**Matching a required minimum direct gap within a set of crystals of three elements**

Among 14 crystals of three elements, a crystal with a minimum direct gap of 2.936 eV, within 0.100 eV, was sought. Candidates were calculated one after another using PBE in Quantum ESPRESSO.

Values of formation energy for each candidate, taken from earlier calculations, were as follows.

\begin{tabular}{lrr}
\hline
candidate & structure & formation energy (eV/atom) \\
\hline
Al2InP3 & P3m1 & -0.48 \\
AlPO4 & P6\_3mc & -2.62 \\
NaLiSe2 & P6\_3/mmc & -0.84 \\
CuBiF4 & R-3m & -1.78 \\
TaAlO4 & I-4m2 & -2.87 \\
SnBrCl & P4/nmm & -0.90 \\
Al5Sb2As3 & R3m & -0.33 \\
KNbO3 & Amm2 & -2.54 \\
K2GeBr6 & Fm-3m & -1.16 \\
MgTi2O5 & Cmcm & -3.01 \\
YAlO3 & Cc & -3.19 \\
Au2SiS3 & Cc & -0.32 \\
MgMn2O4 & Fddd & -2.00 \\
W3MoO12 & Pmm2 & -2.08 \\
\hline
\end{tabular}

Earlier results for crystals of three elements showed that those with a higher formation energy mostly had a smaller minimum direct gap. This guided the choice of candidates. The first calculation, for Al2InP3, gave 1.751 eV. The result was below the target, so the next candidate had a lower formation energy. This was SnBrCl (-0.90 eV/atom), which gave 2.706 eV. A straight line through the last two results gave about -1.00 eV/atom for the formation energy at the target. The candidate left closest to this was K2GeBr6, at -1.16 eV/atom, and it gave 0.618 eV. The result for K2GeBr6 moved away from the target, against the rule of thumb, so formation energy was not all that counted. The search continued. Being too low, the value called for a crystal with a lower formation energy. TaAlO4, at -2.87 eV/atom, was chosen and gave 2.631 eV. A straight line through the last two results put the target at a formation energy of about -3.13 eV/atom. Of the remaining candidates, YAlO3 came nearest, with -3.19 eV/atom, and it gave 3.785 eV. The last two results, joined by a straight line, suggested a formation energy of about -2.95 eV/atom. The next run was therefore for MgTi2O5, at -3.01 eV/atom, and gave 2.870 eV. The tolerance was met with this crystal, and the search ended.